Among 9 crystals of space group P3m1, one is sought whose electronic permittivity equals 6.182 within 0.100. The candidates are calculated one after the other with PBEsol in VASP 6.6.1.

The values of band gap from earlier calculations are collected in the following table.

| candidate | band gap (eV) |
|---|---|
| NaLi5Sb2 | 0.6 |
| SrMg2AsP | 1.3 |
| Al2CS | 1.6 |
| YBiO3 | 2.3 |
| LuCuNCl | 1.5 |
| YScGaN3 | 0.7 |
| MgBeSe2 | 2.6 |
| CaZnTeSe | 1.4 |
| CaMg2AsP | 1.2 |

The choice is guided by earlier results for crystals of space group P3m1: where the band gap is larger, the electronic permittivity mostly takes a smaller value.

The first crystal calculated is MgBeSe2, with a result of 5.529. The value is too low. Taking YBiO3 next, whose band gap is 2.3 eV and thus smaller, gives 6.117. This crystal therefore satisfies the condition, and the search ends after two runs.